The task is to find, among 14 crystals that contain vanadium, a crystal whose formation energy is -0.262 eV/atom, within 0.020 eV/atom. Each candidate is calculated in turn with PBE as implemented in VASP. The mean atomic mass of each candidate is already known and is listed below.

\begin{tabular}{lrr}
\hline
candidate & structure & mean atomic mass (u) \\
\hline
Ti2VMoSi8 & C222 & 38.94 \\
VNi2Sb & Heusler & 72.52 \\
YVSi2 & Pmc2\_1 & 49.00 \\
V10Ge6B & P-31m & 56.24 \\
V2CrC2 & P4/mbm & 35.58 \\
TiV2Au5 & Ibam & 141.83 \\
VCu3Se3S & R3m & 63.82 \\
YVB4 & Pbam & 30.51 \\
Ta6V3Fe3C2 & Imm2 & 102.15 \\
La2VOs2B2 & C2/c & 104.41 \\
Ti3V3Si2Ge & P-62m & 47.25 \\
HfTiVMoO8 & P2 & 41.77 \\
TiVW2Si4 & Pmm2 & 72.35 \\
Er3V2C6 & P6\_3/m & 61.43 \\
\hline
\end{tabular}

For crystals that contain vanadium, earlier results indicate that the formation energy is mostly higher when the mean atomic mass is higher. The search makes use of this.

1. For Ta6V3Fe3C2, the first candidate, the formation energy comes out as -0.333 eV/atom.
2. Since the result is too low, the next candidate should have a higher mean atomic mass. We choose La2VOs2B2, with 104.41 u, and obtain -0.242 eV/atom.

With this result, the crystal sought has been found, after two runs in total.